Search for a given static permittivity in crystals of space group P-3m1

Which of 14 crystals of space group P-3m1 reaches a static permittivity of 35.9, within 0.9? PBEsol calculations in VASP test one candidate at a time.

Earlier calculations already provide the minimum direct gaps of the candidates, shown here:

| candidate | minimum direct gap (eV) |
|---|---|
| SrCa2P2 | 1.838 |
| BaSr2O3 | 2.651 |
| ZnBe2N2 | 3.591 |
| K2NaCl3 | 4.984 |
| La2Se3 | 1.667 |
| Mg2SnS3 | 1.352 |
| SrCa2N2 | 1.762 |
| Y2SO2 | 3.240 |
| SrCa2Sb2 | 1.748 |
| SrCa2As2 | 1.725 |
| Ca2MgO3 | 4.334 |
| BaMg2P2 | 1.705 |
| K2AgI3 | 2.417 |
| CsRbCl2 | 4.872 |

Earlier results for crystals of space group P-3m1 show that a larger minimum direct gap mostly goes with a lower static permittivity, which guides the choice.

The search starts with BaMg2P2, which gives 16.0.

The result is too low. Next comes Mg2SnS3, whose minimum direct gap is smaller (1.352 eV). It gives 35.7.

This crystal fits the target, so the search stops here.